Finding the strain along [0001] under uniaxial stress that gives ZrHfNbN3 (P3m1) a target volume per atom

Using PET-OMAD-S in UPET, the strain along [0001] under uniaxial stress was adjusted from run to run to bring the volume per atom of ZrHfNbN3 (P3m1) to 11.30 Å³, within 0.01 Å³. The available settings are limited to 0, +1.5, +3 and +4.5 %.

Run 1 is at 0 % and gives 11.22 Å³.

The value so far is too low. Since stretching a crystal usually gives it more volume, the next run used +3 %, which gave 11.30 Å³. That lies close enough to 11.30 Å³, and the search stops after two runs.